# Search over biaxial strain in the (001) plane for a target mean nearest-neighbour distance of SrTiO3 (cubic perovskite)

Target: a mean nearest-neighbour distance of 2.115 Å (tolerance 0.002 Å) for SrTiO3 (cubic perovskite), to be reached by adjusting the biaxial strain in the (001) plane. Method PBEsol, code Quantum ESPRESSO 7.5. No settings other than -1.6, -0.8, 0, +0.8 and +1.6 % can be run.

The first run, at −0.8 %, gives 2.096 Å. The current value is too low. Since stretching a crystal usually moves its atoms apart, the next run uses +0.8 %, which gives 2.111 Å.

From the last two runs, a linear estimate gives roughly +1.23 %. The closest setting that can be used is +1.6 %. It yields 2.115 Å. This is within the tolerance, and the search ends after three runs.